Goal: among 13 crystals of space group R3m, find one with an elastic constant C33 of 72.32 GPa within 10.00 GPa. The elastic constant C33 is computed with MACE-MPA-0 in MACE 0.3.16 for one candidate after another. Earlier calculations give the volume per atom for each candidate, as follows.

\begin{tabular}{lr}
\hline
candidate & volume per atom (Å³) \\
\hline
CaHfO2 & 16.8 \\
Ga3In2P5 & 23.2 \\
Hg4Te2SeS & 33.1 \\
Ga2In3Sb5 & 33.6 \\
Al4GaSb5 & 29.9 \\
Fe2SbAsO6 & 14.1 \\
Si9C & 18.5 \\
ScAlSb2O6 & 13.6 \\
MnCoNi2 & 11.7 \\
HfTiWC & 15.1 \\
Ga3InSb4 & 31.4 \\
Co2NiPt & 12.5 \\
Cd7Se2S5 & 27.4 \\
\hline
\end{tabular}

Earlier results for crystals of space group R3m show that those with a larger volume per atom mostly have a lower elastic constant C33. This relation guides the choice among the candidates.

Starting with Ga3In2P5, I obtain an elastic constant C33 of 137.31 GPa.

Since the result is above the target, I picked a crystal with a larger volume per atom: Al4GaSb5, at 29.9 Å³. It gives 97.68 GPa.

That is too high, so the next candidate should have a larger volume per atom. I chose Hg4Te2SeS, whose volume per atom is 33.1 Å³. It gives 68.86 GPa.

This crystal meets the criterion, so I stopped after three runs.